Which of 10 sheets that contain lead has an electron affinity of 4.57 eV, within 0.07 eV? Electron affinity is calculated for one candidate at a time with rev-vdW-DF2 in VASP 6.6.1. For each candidate, the mean nearest-neighbour distance from earlier calculations is listed below.

```
candidate                  form  mean nearest-neighbour distance (Å)
SnPb2O3                2 layers                                2.256
PbBr2                  3 layers                                3.052
SnPbO2                 4 layers                                2.273
SnPbCl2O2          single layer                                2.219
GePbO2                 2 layers                                2.003
PbCl2      parallel, Cl over Cl                                2.919
ZrPbBr6                2 layers                                2.692
PbC2O4             single layer                                1.421
SnPbBr4                2 layers                                3.021
Pb3SO6                 2 layers                                1.883
```

Earlier results for sheets that contain lead show that those with a larger mean nearest-neighbour distance mostly have a larger electron affinity. This guides the choice of candidates.

The search starts with SnPbBr4, which gives 4.48 eV. Below target. A candidate with a larger mean nearest-neighbour distance is taken: PbBr2, mean nearest-neighbour distance = 3.052 Å, giving 4.50 eV. The result matches 4.57 eV, so this crystal is the one sought. The search ends after two runs.